For Al2O3 (R-3c), the biaxial strain in the (0001) plane is sought that yields a volume per atom of 8.646 Å³, with a tolerance of 0.020 Å³. Answers are obtained from PET-OMat-S calculations carried out with UPET 0.3.1. The available runs are restricted to settings of -1.5, -0.75, 0, +0.75 and +1.5 %.

An initial calculation at 0 % yields 8.753 Å³. The value obtained so far is too high. Since stretching a crystal usually gives it more volume, the next run used −1.5 %, which gave 8.560 Å³.

The straight line through the preceding two runs meets the target at roughly −0.83 %. At the nearest available setting, −0.75 %, the result is 8.655 Å³. The result agrees with the target of 8.646 Å³ within the tolerance, which concludes the search.